## Screening crystals of two elements for a target band gap

This entry records a search among 10 crystals of two elements for one with a band gap of 1.446 eV, within 0.200 eV. Candidates are calculated one after another with mBJ+SOC, using VASP. The crystal structures were relaxed beforehand with r2SCAN.

Known values of mean atomic mass for the candidates are as follows.

| candidate | mean atomic mass (u) |
|---|---|
| SiSn (zinc blende) | 73 |
| BaO (rock salt) | 77 |
| Si3Sn (P3m1) | 51 |
| Si4Sn (I-4m2) | 46 |
| SnO2 (P6_222) | 50 |
| BeO (rock salt) | 13 |
| GeO2 (P6_222) | 35 |
| InAs (zinc blende) | 95 |
| PbSe (rock salt) | 143 |
| SiGe (zinc blende) | 50 |

For crystals of two elements, previous results suggest that the band gap is mostly smaller when the mean atomic mass is higher, and the candidates are chosen with this in mind.

Starting with SnO2, the result is 4.039 eV. This is too high, so a crystal with a higher mean atomic mass is tried next: BaO, whose mean atomic mass is 77 u. It gives 3.390 eV. The result exceeds the target, so a crystal with a higher mean atomic mass is needed. InAs, with 95 u, gives 0.450 eV. Search closed after three runs. On the evidence gathered, the wanted mean atomic mass should lie between 77 u and 95 u. None of the candidates not yet calculated falls in that window. Of those calculated, InAs came nearest, at 0.450 eV.